Which pressure gives ScInCdO4 (R3m) the wanted band gap?

The aim is a band gap of 1.756 eV for ScInCdO4 (R3m), within 0.010 eV, by changing the pressure. Each setting was calculated with SCAN, using VASP 6.6.1. The crystal structures themselves had been relaxed beforehand with a different method, PBE. Since the calculations can only be done at 0, 3, 6 and 12 GPa, the question really comes down to which of these settings gets closest.

I started at 6 GPa, which gives 1.646 eV. Since the result falls short and one run says nothing about the direction, the next step is simply a test at 3 GPa. That gives 1.586 eV. A linear estimate from the last two runs suggests 11.5 GPa. I ran the nearest available setting, 12 GPa, and got 1.755 eV. This is close enough to the target of 1.756 eV, and the search ends after three runs.